Here's a search for the biaxial strain in its plane at which Sb2Te2Se (single layer) has a maximum zone-centre phonon frequency without LO shift of 178.6 cm⁻¹ (tolerance 1.0 cm⁻¹). All runs are PET-MAD-S 1.6, done in UPET 0.3.1. Keep in mind that runs are only possible at 0, +1.2, +2.4 and +4.8 %, so the answer has to be one of those settings.

Starting at 0 %, the result is 197.8 cm⁻¹.

That first value was too high, and because it came from the setting at the edge of the range, there's just one direction left to try. +1.2 % came next and gave 193.1 cm⁻¹.

A straight line through the last two runs hits the target at about +4.9 %. The nearest setting available is +4.8 %, which gives 178.3 cm⁻¹.

That sits within the tolerance of the target, so no further runs are needed. Total: three runs.